We search 16 crystals that contain bromine for a volume per atom of 24.63 Å³ within 0.90 Å³, running PBE in GPAW for one candidate after another. The table below lists the known mean atomic mass for every candidate.

| candidate | mean atomic mass (u) |
|---|---|
| Cs2Cu2IBr5 (Fmm2) | 91.93 |
| Ag4Br3Cl (Pm-3m) | 88.33 |
| CsRbCaZnBr6 (F-43m) | 80.33 |
| CsPbBr3 (cubic perovskite) | 115.96 |
| CsRbBr8 (Pc) | 85.76 |
| Y2CdP2Br2 (R3m) | 73.14 |
| Na2LiBr2Cl (P3m1) | 41.36 |
| Sr2AgCBr (P4/mmm) | 75.01 |
| CdBiS2Br (C2/m) | 93.08 |
| Ag2Hg2BrCl3 (Pmm2) | 100.40 |
| Ag4BrCl3 (Pm-3m) | 77.22 |
| ScV2BrN2 (P-6m2) | 42.46 |
| KHgBr3 (R-3c) | 95.88 |
| KLiBr2 (P4/mmm) | 51.46 |
| V2PBr (Amm2) | 53.19 |
| Na4Br3Cl (Pm-3m) | 45.89 |

Previous results for crystals that contain bromine show mean atomic mass and volume per atom rising together in most cases, with a higher mean atomic mass usually paired with a larger volume per atom. This guides the selection.

First, CdBiS2Br is calculated, giving a volume per atom of 26.03 Å³.

That is too high, so a crystal with a lower mean atomic mass comes next: Ag4Br3Cl, with a mean atomic mass of 88.33 u. It gives 24.26 Å³.

This is within tolerance: Ag4Br3Cl gives 24.26 Å³ for a target of 24.63 Å³, after two runs.